**CdHgTeSe (R3m): finding the strain along [0001] under uniaxial stress that gives the wanted uniaxial stress**

For CdHgTeSe (R3m), which strain along [0001] under uniaxial stress gives a uniaxial stress of 0.59 GPa? A result within 0.06 GPa counts. We find out with Stillinger-Weber in LAMMPS. Pick from -1, -0.5, +0.5 and +1 %. Those are the only settings we can run.

The first try is at −0.5 %, and it gives −0.29 GPa. With the value too low, we look to what we know: more stretching needs more tensile stress. This points to +1 %, which gives 0.61 GPa. That is within the tolerance, so the search stops here. If we interpolate between the runs, the value hits exactly 0.59 GPa at about +0.967 %.